The task is to find, among 14 crystals of three elements, the one with an effective electron mass of 0.204 mₑ within 0.040 mₑ. Calculations with PBE in GPAW treat the candidates one by one. The crystal structures come from an earlier relaxation with a different method, PBEsol. Each candidate already has a calculated band gap from earlier work, listed here:

```
candidate  structure  band gap (eV)
ZnGeN2          R-3m           0.82
Sc5GaN6        P-6m2           1.01
Au4AsF         P-43m           0.30
Tl2SnSe3         P-1           0.61
Zn2TeS         P-4m2           1.04
SrSb2O6        P-31m           3.03
SnTeO4          Pnma           1.55
Au4Br3Cl        Imm2           1.93
LiBiF6           R-3           2.77
Cd2SeS            Pm           0.81
ZrZnBr6          R-3           1.76
Ti2N2O        Cmc2_1           2.17
Ga2HgSe4         I-4           1.06
AlCuO2          R-3m           1.97
```

The search relies on a trend from earlier results for crystals of three elements: where the band gap is larger, the effective electron mass is mostly larger as well.

The search starts with AlCuO2, whose effective electron mass comes out at 0.684 mₑ. The result exceeds the target. The search moves to a smaller band gap and takes Sc5GaN6 (1.01 eV), which gives 0.531 mₑ. That is too high, so the next candidate has a smaller band gap: Au4AsF, with a band gap of 0.30 eV. It gives 0.116 mₑ. A linear estimate from the last two results places the target near a band gap of 0.45 eV. The closest candidate left is Tl2SnSe3, at 0.61 eV, which yields 0.266 mₑ. The search ends without a match. The results so far and the rule that guides the search place the wanted crystal at a band gap between 0.30 eV and 0.61 eV, but no untried candidate falls in that range. The closest result belongs to Tl2SnSe3, at 0.266 mₑ.